At what biaxial strain in the (0001) plane does the in-plane stress of TaMoS4 (P-6m2) reach −5.960 GPa, within 0.500 GPa? We answer this with PBE+D3(BJ) calculations in VASP. Runs are limited to -2, -1, +1 and +2 %, and no intermediate settings are available.

At +2 %, the starting point, the result is 5.097 GPa. Physically, more stretching needs more tensile stress. As the value so far is too high, the next run was made with +1 %, which yields 2.645 GPa. A linear estimate from the last two results places the target near −2.5 %. We therefore run at −2 %, the closest available setting, and obtain −5.877 GPa. This agrees with the target of −5.960 GPa within the tolerance, and the search ends after three runs.